To locate the biaxial strain in the (001) plane at which Al3InP4 (P-43m) attains a maximum zone-centre phonon frequency without LO shift of 359.60 cm⁻¹ within 0.60 cm⁻¹, we performed GFN1-xTB calculations in tblite 0.8.0 at several settings. Within the present set of calculations, the setting can take only the values -0.5, 0, +0.5 and +1 %, and values in between are not accessible.

The search opens with a run at -0.5 %, which gives 364.91 cm⁻¹. With the first run placed at the outermost setting and its result above the target, every remaining candidate lies on one side. The next step is +0.5 %, and it gives 358.51 cm⁻¹.

The results at -0.5 % and +0.5 % lie on opposite sides of the target. We therefore try 0 %, in between, and obtain 361.36 cm⁻¹. No setting reaches the target of 359.60 cm⁻¹ within the tolerance. The results for the neighbouring settings 0 % and +0.5 % lie on either side of it, and +0.5 %, with 358.51 cm⁻¹, is the closer one. A straight line through both results crosses the target at approximately +0.31 %.

The complete sequence of runs, from the first to the last, is given in the following table.

\begin{tabular}{lr}
\hline
strain (\%) & max. phonon at Γ, no LO shift (cm⁻¹) \\
\hline
-0.5 & 364.91 \\
0.5 & 358.51 \\
0 & 361.36 \\
\hline
\end{tabular}